This entry searches 13 crystals of space group R-3c for one with a band gap of 4.93 eV, allowing 0.20 eV. I calculate candidates in turn with r2SCAN, using GPAW 26.7.0. The structures used here come from earlier relaxations with PBEsol. The mean atomic mass of each candidate is already known and is listed below.

```
candidate  mean atomic mass (u)
YAlS3                     42.41
AlInO3                    37.96
TaAgO3                    67.36
Al2O3                     20.39
TeO3                      43.90
HgPbO3                    91.16
V2O3                      29.98
YGaO3                     41.33
MgGeO3                    28.99
CdSe3C                    72.27
LiOsO3                    49.03
LaFeO3                    48.55
GaBO3                     25.71
```

For crystals of space group R-3c, earlier results suggest that a higher mean atomic mass mostly goes with a smaller band gap, and the choice of candidates follows this. I start with AlInO3, which gives 2.79 eV. Since the value is too low, a lower mean atomic mass is needed. Al2O3 has 20.39 u and gives 7.02 eV. A linear estimate from the last two results gives a mean atomic mass of about 29.07 u. The closest remaining candidate is MgGeO3 (28.99 u). Its result is 3.25 eV. The last two results, on a straight line, call for a mean atomic mass near 25.16 u. GaBO3 comes closest with 25.71 u and gives 4.87 eV. The search is complete after four runs, since this crystal is the one that was looked for.